Using PBE+D3(BJ) in CP2K 2026.2, I searched for the pressure that gives Al4Te2SeS (P3m1) a density of 3.824 g/cm³, within 0.010 g/cm³. My calculations cover 0, 0.5, 1 and 2 GPa and nothing else.

The first run, at 0 GPa, gives 3.710 g/cm³. Because pressure raises the density and the current value is too low, the next setting to try is 0.5 GPa. It gives 3.773 g/cm³. Drawing a straight line through the last two results, I expect the target at about 0.90 GPa. At 1 GPa, the nearest setting, I get 3.829 g/cm³. It meets the target of 3.824 g/cm³ within the tolerance, so I made no further runs.